**Which of the crystals that contain lithium has the wanted density?**

LDA calculations in GPAW, done one candidate at a time, are used to find which of 15 crystals that contain lithium has a density within 0.200 g/cm³ of 6.351 g/cm³. The following table lists the candidates together with their known mean atomic mass.

| candidate | structure | mean atomic mass (u) |
|---|---|---|
| Li2InAu | F-43m | 81.42 |
| Li2InPt | F-43m | 80.95 |
| LiPd2Sn | Heusler | 84.62 |
| LiPbF3 | cubic perovskite | 54.23 |
| LiZrSiP | P4/nmm | 39.31 |
| LiAlTe2 | I-42d | 72.28 |
| Li2Se | antifluorite | 30.95 |
| NaLi2Bi | Heusler | 61.46 |
| LiYSe2 | R-3m | 63.45 |
| Li2AlGaTe4 | I-4 | 77.62 |
| Li6ZnCl8 | Fm-3m | 26.04 |
| LiZnSb | P6_3mc | 64.69 |
| Li5Sn2 | R-3m | 38.87 |
| LiAgTe | half-Heusler | 80.80 |
| Li2AuSn | F-43m | 82.39 |

The choice is guided by earlier results for crystals that contain lithium, in which a higher mean atomic mass mostly goes with a higher density. First, Li2InAu is calculated, with a result of 8.417 g/cm³. The result lies above the target, so we pick LiYSe2, whose mean atomic mass of 63.45 u is lower. Its result is 4.902 g/cm³. A linear estimate from the last two results places the target near a mean atomic mass of 70.86 u. The nearest remaining candidate is LiAlTe2 (72.28 u), which yields 4.213 g/cm³. LiAlTe2 does not follow the rule of thumb, since its result lies further from the target. So the mean atomic mass is not all that counts, and the search continues. Since the result is below the target, the next candidate should have a higher mean atomic mass. We choose Li2InPt (80.95 u), which gives 8.918 g/cm³. We next take Li2AlGaTe4, whose mean atomic mass of 77.62 u is closest to the linear estimate of 76.22 u from the last two results. It gives 4.544 g/cm³. Because the last result is too low, the next choice is LiAgTe, a crystal with a higher mean atomic mass (80.80 u). It gives 6.327 g/cm³. This crystal meets the target within the tolerance, and no further candidates need to be checked.